## Finding the pressure that gives Zn2HgSn (F-43m) a chosen density

The question here is at which pressure the density of Zn2HgSn (F-43m) reaches 9.283 g/cm³, within 0.020 g/cm³. I answered it with PBE calculations in SIESTA. We were limited to runs at 0, 1, 2, 3 and 4 GPa.

At 0 GPa, the first run gives 9.091 g/cm³. So far the result is too low. Since pressure raises the density, the next setting should be 2 GPa. The run with 2 GPa gives 9.284 g/cm³. The target of 9.283 g/cm³ is met within the tolerance. The search took two runs. An interpolation between the runs gives about 1.99 GPa for exactly 9.283 g/cm³.